We want the biaxial strain in the (001) plane at which ZrHfTi2Si4 (Pm) has a mean nearest-neighbour distance of 2.5266 Å. A tolerance of 0.0020 Å is allowed. The runs use PET-OMat-S in UPET. The available settings are -1, -0.5, 0, +0.5 and +1 %. No other values can be run.

We start at 0 %. The result is 2.5428 Å. The value so far is too high. Since stretching a crystal usually moves its atoms apart, the next setting is −1 %. It gives 2.5264 Å. This meets the target of 2.5266 Å. The search took two runs. Interpolated between runs: 2.5266 Å at about −0.988 %.